Reaching a target mean nearest-neighbour distance in Mg3H4Se5 (P-3m1) by varying the pressure

Goal: a mean nearest-neighbour distance of 1.869 Å for Mg3H4Se5 (P-3m1), within 0.001 Å, by choosing the pressure. Method: LDA, run in VASP. Runs are available only at 0, 2, 4 and 6 GPa.

The first run, at 0 GPa, gives 1.888 Å. At this point the value is too high. A known fact helps here: pressure usually brings the atoms closer together. It points the search toward 4 GPa. The value for 4 GPa is 1.869 Å. The target was 1.869 Å. This result lies within the tolerance, so we stop after two runs.